**A target density among crystals of space group F-43m**

There are 12 candidates, all crystals of space group F-43m. The goal is a density of 7.69 g/cm³, with a tolerance of 0.30 g/cm³. Calculations use PET-OMat-S in UPET 0.3.1, one crystal at a time. For every candidate, the mean atomic mass is already known:

```
candidate,mean atomic mass (u)
TiNbAlMo,65.9
FeMo4S8,53.5
AlFeNiRu,60.6
ZnCr4CdS8,45.9
CsRbIn2Cl6,66.1
KLaTaFeO6,51.1
Li2AuSb,83.2
Cu2AgBi,111.0
LaYAl4,56.0
AlCoCuIr,85.4
ScHfGaAu,122.5
LuZrPt4,174.4
```

Earlier results for crystals of space group F-43m show a trend. Those with a higher mean atomic mass mostly have a higher density. This guides the choice. The first candidate is AlCoCuIr. Its density comes out at 11.21 g/cm³. The result is too high. Next is ZnCr4CdS8, with a lower mean atomic mass (45.9 u). It gives 4.04 g/cm³. This undershoots. The search turns to Li2AuSb, whose mean atomic mass is higher at 83.2 u. The result is 7.65 g/cm³. This is the crystal that was looked for. The search took three runs.